Which of 9 crystals that contain copper has a density of 7.673 g/cm³, within 0.100 g/cm³? We calculate the density with SevenNet-l3i5 in SevenNet 0.13.0, one candidate at a time.

We already know the mean atomic mass of all candidates. They are listed below.

| candidate | structure | mean atomic mass (u) |
|---|---|---|
| CuGeP2 | I-42d | 50 |
| TbCuAs2 | P4/nmm | 93 |
| GaCuSO | P3m1 | 45 |
| CdCuO2 | P-4m2 | 52 |
| ZnCuTe2 | Pmc2_1 | 96 |
| CoNiCu4 | R-3m | 62 |
| ScCu2IN2 | I-4m2 | 54 |
| Cu3AuO2 | R-3m | 70 |
| Cu6AsPO8 | P23 | 38 |

For crystals that contain copper, a higher mean atomic mass mostly goes with a higher density, according to earlier results. This helps us decide which candidate to try.

The first candidate is CdCuO2, and its density comes out as 7.036 g/cm³. The result is below the target. We therefore pick a crystal with a higher mean atomic mass, CoNiCu4 (62 u), and get 7.609 g/cm³. We are within the tolerance now, so the search stops here with this crystal after two runs.